**How the strain along [0001] under uniaxial stress sets the uniaxial stress of Bi7Sb (R3m)**

In this example, the question is at which strain along [0001] under uniaxial stress the uniaxial stress of Bi7Sb (R3m) reaches -0.5 GPa, within 0.1 GPa. To answer it, we run calculations with PBE in VASP 6.6.1. Keep in mind that runs can only be done at the following settings: -2, -1, +1 and +2 %.

Our first try is at +1 %, and it gives 0.2 GPa. So far the value is too high. Since more stretching needs more tensile stress, the next setting should lie on the side this points to, so we try -1 %. It gives -0.2 GPa. Using a straight line through the two latest results, the estimate is about -2.5 %. The closest setting we can use is -2 %, and it yields -0.5 GPa. Since this lies within the tolerance, no further runs are needed.